## Which of the crystals with the fluorite structure has the desired minimum optical phonon frequency

Which of 10 crystals with the fluorite structure has a minimum optical phonon frequency of 1038 cm⁻¹, within 7 cm⁻¹? To answer this, PET-OMat-S calculations are run in UPET on one candidate after another. For each candidate, the mean nearest-neighbour distance is already known from earlier calculations. These values are listed below.

| candidate | mean nearest-neighbour distance (Å) |
|---|---|
| ZrH2 | 2.08 |
| IrSn2 | 2.79 |
| NiAs2 | 2.55 |
| CoW2 | 2.49 |
| SrCl2 | 3.05 |
| NiMo2 | 2.49 |
| TiSi2 | 2.57 |
| RuSi2 | 2.46 |
| NiCu2 | 2.37 |
| CoSi2 | 2.32 |

The choice was guided by a trend seen in earlier results for crystals with the fluorite structure, namely that a larger mean nearest-neighbour distance mostly comes with a lower minimum optical phonon frequency.

1. The search begins with IrSn2, for which the calculation gives 135 cm⁻¹.
2. The value falls short of the target, and the search therefore moves to a smaller mean nearest-neighbour distance. For ZrH2, with a mean nearest-neighbour distance of 2.08 Å, the result is 1035 cm⁻¹.

This crystal is therefore the one that was sought, found after two runs.